I looked for the biaxial strain in the (11-20) plane that brings the volume per atom of MgTe (wurtzite) to 35.2 Å³, within 0.1 Å³, using PBE in GPAW 26.7.0. Only -2, -1, 0, +1 and +2 % are available as settings for the runs, so intermediate values can't be checked directly.

At −1 %, the first calculation comes out at 34.1 Å³.

The value so far is too low. Since stretching a crystal usually gives it more volume, the next setting to try is +1 %, which gave 34.8 Å³.

A straight line through the last two runs hits the target at about +2.1 %. The nearest setting available is +2 %, which gives 35.2 Å³.

This one is inside the tolerance, which ends the search.